To find the pressure at which Co3MoSi3Ge (R3) had a lattice parameter a of 6.3943 Å, within 0.0040 Å, a series of PBEsol calculations was run in VASP. Runs were possible at 0, 2, 4 and 6 GPa and at no intermediate or further settings.

At 0 GPa, the first run gave 6.4023 Å. The result up to this point had been too high. As pressure usually shortens the lattice parameters, 2 GPa lay on the side that should correct this, and it gave 6.3798 Å. For 0 GPa and 2 GPa, two neighbouring settings, the results enclosed the target of 6.3943 Å without either coming within the tolerance. I therefore recorded 0 GPa as the closest, with 6.4023 Å. Along a straight line between the two results, the target was reached at about 0.7 GPa.